Aim: find which of 9 crystals that contain cadmium has a Debye temperature of 189.53 K, within 5.00 K. The Debye temperature is calculated with PET-OMat-S in UPET 0.3.1, one candidate at a time. Earlier calculations give the mean nearest-neighbour distance of each candidate. The table lists them.

| candidate | structure | mean nearest-neighbour distance (Å) |
|---|---|---|
| MgCd2Te2S | Imm2 | 2.6944 |
| Cd2Sn2AsP3 | C2 | 2.5747 |
| LiLaCdP2 | Pmmm | 2.6494 |
| Cd2Pt10AsP | I4/mmm | 2.5742 |
| Cd3HgTe2Se2 | P3m1 | 2.7519 |
| Cd3Ge3B2C2 | P-6m2 | 2.2166 |
| Zn5Cd2Te6S | R3m | 2.6474 |
| CdSnO2 | P4/mmm | 2.4628 |
| Mg2CdCoO4 | Pm | 2.0120 |

Earlier data on crystals that contain cadmium: mean nearest-neighbour distance and Debye temperature mostly move in opposite directions. So a larger mean nearest-neighbour distance points to a lower Debye temperature. This guides the selection.

The search starts with LiLaCdP2. Result: 301.08 K. Above the target. Next candidate: Cd3HgTe2Se2, with a larger mean nearest-neighbour distance of 2.7519 Å. Result: 159.44 K. A straight line through the last two results puts the target at a mean nearest-neighbour distance of about 2.7301 Å. Closest among those left is MgCd2Te2S (2.6944 Å), which gives 187.40 K. This is the crystal we were looking for. No further candidate is needed.